### Adjustment of biaxial strain in the (001) plane to set the volume per atom of NbVO5 (Cm)

The volume per atom of NbVO5 (Cm) was to be brought to 12.79 Å³, within 0.01 Å³, by choice of the biaxial strain in the (001) plane. The runs used PBEsol in VASP 6.6.1. Only the settings -3.6, -2.4, -1.2 and 0 % were available for the runs.

The run at 0 % came first and gave 12.94 Å³. So far the value had been too high. It is known that stretching a crystal usually gives it more volume. On that basis -2.4 % was chosen next, and it gave 12.68 Å³. A straight line through the last two runs reached the target at about -1.4 %. The nearest setting available, -1.2 %, gave 12.79 Å³. This was close enough to 12.79 Å³, and the search was closed after three runs.